We search for the biaxial strain in the (001) plane that brings the mean nearest-neighbour distance of ZnGa4CdO8 (C2/m) to 1.9533 Å, within 0.0008 Å, using PBE calculations in VASP. The available settings are limited to -1, -0.5, 0, +0.5 and +1 %.

At 0 %, the first run yields 1.9609 Å. The current value is too high, and stretching a crystal usually moves its atoms apart. The search therefore moves to -0.5 %, which yields 1.9571 Å. By linear estimate from the last two runs, the target lies at about -1.00 %. The run at -1 %, the nearest setting available, gives 1.9532 Å. This is within tolerance of the target, 1.9533 Å, and the search ends after three runs.